**Matching a desired minimum direct gap across crystals of space group R-3m**

To find which of 8 crystals of space group R-3m reaches a minimum direct gap of 2.625 eV within 0.100 eV, the candidates are calculated one after another with Quantum ESPRESSO at the revPBE level. Structural relaxation preceded the calculations and was performed with PBEsol. For all candidates the mean atomic mass is available in advance, as the following table shows.

```
candidate   mean atomic mass (u)
Li5NCl2                       15
ScInN2                        47
Mg3ZnO4                       25
Pb2TeSe                      155
TlBiTe2                      167
KLuF4                         48
Cs4PdPt                      139
AlGaAg6F12                    49
```

Earlier results for crystals of space group R-3m point to a common trend: where the mean atomic mass is higher, the minimum direct gap is mostly smaller. This relation guided the choice of candidates.

Mg3ZnO4 is taken as the first candidate and yields 3.510 eV. The value lies above the target, which points to a candidate whose mean atomic mass is higher. For AlGaAg6F12, with 49 u, the result is 0.912 eV. A straight line through the last two results puts the target at a mean atomic mass of about 33 u. Of the remaining candidates, ScInN2 comes nearest with 47 u, and it gives 2.638 eV. The crystal thus satisfies the requirement, and the search concluded after three runs.